Among 8 films that contain molybdenum, the aim is to find a crystal with a work function of 4.769 eV, within 0.040 eV. Each candidate is calculated in turn, using PBEsol in VASP 6.6.1. Each candidate's mean nearest-neighbour distance has been calculated before, and the table below summarizes these results.

```
candidate       crystal structure                    film  mean nearest-neighbour distance (Å)
FePt2Mo(110)               P4/mmm                   5.7 Å                               2.6484
HfMoSi(010)                  Pnma                   3.5 Å                               2.4635
WMoSi3Ge(110)                P4mm                   9.1 Å                               2.5284
WMoSi2As2(100)                  –  8 Å, As at the surface                               2.6094
Nb3Mo4(110)                  C2/m                   4.4 Å                               2.5042
TaMoN(100)                 P4/nmm                   6.1 Å                               2.0840
TiMoN(11-20)                 P3m1                   7.5 Å                               2.0097
Ni2Mo(110)                   Immm                   6.3 Å                               2.5040
```

For films that contain molybdenum, a larger mean nearest-neighbour distance has mostly been found together with a larger work function in earlier results. The search uses this to decide which candidate to calculate next.

The first calculation, for TaMoN(100), yields 3.923 eV. Since the result lies below the target, a crystal with a larger mean nearest-neighbour distance is taken next: HfMoSi(010), at 2.4635 Å, which gives 3.991 eV. The result falls short of the target, so the search moves to FePt2Mo(110), whose mean nearest-neighbour distance of 2.6484 Å is larger. It gives 4.971 eV. Drawing a straight line through the two most recent results places the target near a mean nearest-neighbour distance of 2.6103 Å. The nearest remaining crystal is WMoSi2As2(100), at 2.6094 Å, which yields 4.784 eV. The result matches the target of 4.769 eV within the tolerance, so the search stops with this crystal.